# Matching a chosen mean nearest-neighbour distance within a set of crystals that contain carbon

The question here is which of 9 crystals that contain carbon has a mean nearest-neighbour distance of 2.285 Å, within 0.020 Å. We calculate the mean nearest-neighbour distance one candidate at a time, with SevenNet-l3i5 in SevenNet 0.13.0.

Each candidate's mean atomic mass is available from the outset and is listed below.

| candidate | structure | mean atomic mass (u) |
|---|---|---|
| ZrMo3CN3 | P3m1 | 54.14 |
| Ti4CN | I-4m2 | 36.25 |
| Y2CN2O2 | P-3m1 | 35.69 |
| TiTa2NbC4 | C2/m | 68.84 |
| TiTa3NbC5 | R3m | 74.37 |
| TiAl2W3C2 | P3m1 | 84.67 |
| Si3CO8 | P3m1 | 18.69 |
| SrAgCO3F | P-6m2 | 39.21 |
| La6ZnAlC2 | P4/mmm | 94.98 |

The search draws on a trend seen in earlier results for crystals that contain carbon: a higher mean atomic mass mostly comes with a larger mean nearest-neighbour distance.

We start with SrAgCO3F, which gives 1.819 Å. Since we fell short, the next choice is TiTa3NbC5, with a higher mean atomic mass of 74.37 u. Its result is 2.221 Å. From the last two results, a linear estimate gives a mean atomic mass of about 79.97 u. TiAl2W3C2, at 84.67 u, is the closest remaining candidate, and the calculation gives 2.283 Å. This crystal meets the target within the tolerance. The search took three runs in total.